# Biaxial strain in the (0001) plane needed for a chosen mean nearest-neighbour distance in InSe (P6_3/mmc)

This entry tracks a search for the biaxial strain in the (0001) plane that brings the mean nearest-neighbour distance of InSe (P6_3/mmc) to 2.7022 Å, within 0.0010 Å, using PBE+D3 calculations in SIESTA 5.4.2. Bear in mind that we can only look at -0.8, 0, +0.8 and +1.6 %, since those are the settings for which runs can be done here.

The search begins at 0 %, which gives 2.6879 Å. The value so far is too low. Since stretching a crystal usually moves its atoms apart, the next setting to try is +0.8 %, which gives 2.6957 Å. A straight-line estimate through the last two runs lands at about +1.47 %. Since +1.6 % is the nearest available setting, that was run next, giving 2.7026 Å. That meets the target within the tolerance, which ends the search after three runs.